Control of the lattice parameter c of Li2TaNbO6 (R-3) by pressure

This search seeks the pressure at which the lattice parameter c of Li2TaNbO6 (R-3) equals 13.8051 Å within 0.0090 Å, computed with PET-OMat-S+D3(BJ) in UPET 0.3.1. Calculations are available only at 0, 2, 4 and 8 GPa.

A first calculation at 2 GPa yields 13.7847 Å. With the value too low, the next step follows from physics: pressure usually shortens the lattice parameters. Hence 0 GPa, giving 13.8321 Å. No setting meets the target of 13.8051 Å. It lies between the results for the neighbours 0 GPa and 2 GPa, both outside tolerance. 2 GPa comes closest, at 13.7847 Å, and a straight line between the two gives about 1.1 GPa.